The question is at which biaxial strain in the (0001) plane the c-axis product of resistivity and mean free path of NbN (NiAs type) reaches 15.19 ×10⁻¹⁶ Ω m², within 0.20 ×10⁻¹⁶ Ω m². I answered it with calculations using PBEsol in VASP. As for the grid, it covers -2, -1, 0, +1 and +2 % and nothing in between, since no other settings could be run.

I began at 0 % and got 16.04 ×10⁻¹⁶ Ω m².

That is too high, and one run doesn't show which way to go, so the second run is at -1 %. It gives 16.98 ×10⁻¹⁶ Ω m².

Linearly, the last two runs point to about +0.9 %. I used +1 %, the nearest setting, and got 15.30 ×10⁻¹⁶ Ω m².

At +1 %, with 15.30 ×10⁻¹⁶ Ω m², the target of 15.19 ×10⁻¹⁶ Ω m² is met. In total it took three runs.